### Films that contain antimony with a desired ionisation energy

This search identifies, among 9 films that contain antimony, a crystal whose ionisation energy equals 2.75 eV within 0.10 eV, calculating one candidate at a time (r2SCAN+rVV10, the unnamed code). Each candidate's mean nearest-neighbour distance, taken from earlier calculations, is listed in the table.

| candidate | crystal structure | film | mean nearest-neighbour distance (Å) |
|---|---|---|---|
| Sr2Ca2BiSbO(100) | I4mm | 9.5 Å | 2.723 |
| Al4SbAs3(10-10) | – | 14 Å, Sb at the surface | 2.464 |
| In6SbAs2P3(10-10) | P31m | 6.4 Å | 2.565 |
| Al4SbAsP2(11-20) | R3m | 8.0 Å | 2.387 |
| YPtSb(110) | half-Heusler | 4.6 Å | 2.678 |
| BaSrCa2Sb2O(100) | I4mm | 4.8 Å | 2.709 |
| In3SbAsP(100) | Imm2 | 8.7 Å | 2.615 |
| CuSbS2(100) | Pnma | 12.0 Å | 2.333 |
| Tl5Bi3Sb2Te10(11-20) | – | 11 Å, Sb at the surface | 3.083 |

Earlier results for films that contain antimony show that a larger mean nearest-neighbour distance mostly goes with a lower ionisation energy, which guides the choice.

CuSbS2(100) is tried first, with an ionisation energy of 5.14 eV.

To lower the result, the next candidate has a larger mean nearest-neighbour distance: Sr2Ca2BiSbO(100) at 2.723 Å, yielding 2.75 eV.

This crystal is the one sought, and the search ends.